## Among crystals that contain titanium, one crystal with the wanted Young's modulus

The task is to find, among 12 crystals that contain titanium, one whose Young's modulus equals 110.9 GPa to within 10.0 GPa. Candidates are calculated one after another with PBEsol, using the unnamed code. Each candidate's mean nearest-neighbour distance is known from earlier work of this kind and is shown in the following table.

| candidate | structure | mean nearest-neighbour distance (Å) |
|---|---|---|
| Cs2TiBr3Cl3 | R3m | 2.693 |
| Ti4Al3 | P6/mmm | 2.555 |
| TiTaNb2N4 | P4mm | 2.157 |
| Ti2AsC | R-3m | 2.266 |
| Ti3CrN4 | P-6m2 | 2.076 |
| TiVSi4 | F222 | 2.484 |
| TiIrSi2 | Pmmm | 2.604 |
| TiInN2 | P4/mmm | 2.203 |
| La2TiPbO6 | R-3 | 2.099 |
| TiNbN2 | Pmm2 | 2.163 |
| TiNb2MoN4 | P3m1 | 2.169 |
| BaSrZrTiO6 | Pmmm | 2.156 |

In crystals that contain titanium, as earlier calculations show, a larger mean nearest-neighbour distance mostly coincides with a lower Young's modulus. The search takes this tendency as its guide.

The first candidate is TiTaNb2N4, whose Young's modulus comes out as 379.0 GPa. The last result lies above the target, which points to a crystal with a larger mean nearest-neighbour distance. TiVSi4, at 2.484 Å, produces 316.3 GPa. Too high, then. Moving to a larger mean nearest-neighbour distance leads to Cs2TiBr3Cl3 (2.693 Å), for which the calculation returns 15.4 GPa. The target should lie near a mean nearest-neighbour distance of 2.627 Å, by a straight line through the last two results. TiIrSi2 has 2.604 Å, the nearest value left. The calculation gives 101.5 GPa. This crystal fulfils the requirement, and no further candidates need to be examined.